Which of 13 crystals that contain lithium has a bulk modulus of 80 GPa, within 2 GPa? To answer this, the candidates are calculated one at a time with PET-MAD-S 1.6 in UPET 0.3.1. Below, the mean nearest-neighbour distance of each candidate is given. All values stem from earlier calculations.

\begin{tabular}{lr}
\hline
candidate & mean nearest-neighbour distance (Å) \\
\hline
Li2InPb (I4/mmm) & 2.970 \\
Li2MoGeSe6 (R-3) & 2.527 \\
Cs2LiLaCl6 (Fm-3m) & 2.845 \\
Cs2LiInI6 (P4/mmm) & 3.126 \\
LiScN2Cl2 (P2\_1/c) & 1.936 \\
Li2TaNbN2Cl2 (P-6m2) & 2.268 \\
LiLu (CsCl type) & 3.078 \\
Li4Mg8GaAg3 (Pm-3m) & 2.850 \\
LiIn2TlC2 (P-6m2) & 2.235 \\
Li9Ge4 (P6\_3/mmc) & 2.580 \\
LiBC5 (Amm2) & 1.566 \\
LiY6Al (P-6m2) & 3.324 \\
LiCuH2 (P4/mmm) & 1.920 \\
\hline
\end{tabular}

Earlier results for crystals that contain lithium show that those with a larger mean nearest-neighbour distance mostly have a lower bulk modulus. This guides the choice.

First, Li2InPb is calculated. The result is 35 GPa. The result is too low. The next candidate is LiIn2TlC2, with a smaller mean nearest-neighbour distance of 2.235 Å. It gives 33 GPa. The result for LiIn2TlC2 moved away from the target. This goes against the rule of thumb. So the mean nearest-neighbour distance is not all that counts. The search goes on. To raise the result, we choose LiBC5, whose mean nearest-neighbour distance of 1.566 Å is smaller. The calculation gives 135 GPa. On a straight line through the last two points, the target lies at a mean nearest-neighbour distance of about 1.927 Å. LiCuH2, with 1.920 Å, is nearest among those left. Its result is 81 GPa. This crystal fits. Four runs were made in all.